# Finding the wanted extinction coefficient at 193 nm among crystals that contain magnesium

I search 13 crystals that contain magnesium for an extinction coefficient at 193 nm of 1.676, within 0.090. Each candidate gets its own PBEsol calculation in VASP.

The table below lists the band gap of each candidate from earlier calculations.

| candidate | band gap (eV) |
|---|---|
| MgCd7Si4 (P-43m) | 0.000 |
| MgZnGa2In2O8 (Pm) | 1.529 |
| CaMg2AsN (P4/mmm) | 0.000 |
| MgSiO3 (R-3) | 6.020 |
| Mg4Se3O (Pm-3m) | 1.456 |
| MgSe (zinc blende) | 2.523 |
| Mg4ZnSnO6 (P-3m1) | 0.561 |
| Mg3Cd5Si4 (P-43m) | 0.000 |
| Mg3BeGe4P8 (C2) | 0.961 |
| MgP4 (P2_1/c) | 0.360 |
| Mg2AsP7 (P1) | 0.254 |
| Mg2Ag4GeSnSe8 (C2) | 0.291 |
| Mg4GaInAg2S8 (Amm2) | 1.839 |

Earlier results for crystals that contain magnesium show that those with a larger band gap mostly have a lower extinction coefficient at 193 nm, and I use that to guide the choice.

My first calculation is for MgSiO3 and gives 0.106. The value is too low. Next is MgSe, with a smaller band gap of 2.523 eV, and it gives 1.516. A straight line through the last two results puts the target at a band gap of about 2.126 eV. Of the crystals left, Mg4GaInAg2S8 comes nearest (1.839 eV), and it gives 1.735. This lies within the tolerance, so the search ends with this crystal after three runs.